**A target minimum direct gap among crystals that contain antimony**

The task is to find, among 12 crystals that contain antimony, a crystal with a minimum direct gap of 1.81 eV, to within 0.07 eV, calculating one candidate at a time with LDA in VASP. The crystal structures were relaxed beforehand with PBE+D3(BJ), and these calculations start from those structures.

To guide the choice, this is the mean atomic mass of every candidate, already known:

| candidate | structure | mean atomic mass (u) |
|---|---|---|
| TaSbF8 | P2/m | 45.5 |
| Bi3SbTe4Se2 | Cm | 141.7 |
| Sb2O3 | Pccn | 58.3 |
| TaSbBr8 | P2/m | 94.2 |
| Sb2Te3 | Pnma | 125.3 |
| Sb2Se3 | Pnma | 96.1 |
| Sb2S3 | C2/m | 67.9 |
| SnSb2O6 | R3 | 50.9 |
| BiSbS2I2 | Pmc2_1 | 108.1 |
| Bi2Sb2Te5S | Pm | 133.2 |
| Sb2Te2Se | R3m | 115.5 |
| BiSb3Te3S3 | Cm | 105.3 |

For crystals that contain antimony, earlier results show that the mean atomic mass and the minimum direct gap mostly move in opposite directions, with a higher mean atomic mass going along with a smaller minimum direct gap, and that guides the search.

1. Beginning with Bi3SbTe4Se2, we get a minimum direct gap of 0.18 eV.
2. The value is too low. The next choice is therefore Sb2S3, which has a lower mean atomic mass of 67.9 u, and its result is 0.74 eV.
3. Since that is too low, TaSbF8, with a lower mean atomic mass of 45.5 u, is next. Result: 2.49 eV.
4. Following a straight line through the last two results lands at a mean atomic mass near 54.2 u. SnSb2O6, at 50.9 u, is the nearest remaining match, and it gives 1.90 eV.
5. We're above the target, so we pick Sb2O3, whose mean atomic mass of 58.3 u is higher. That gives 1.84 eV.

So the search stops here, since this crystal is the one we were after, found after five runs.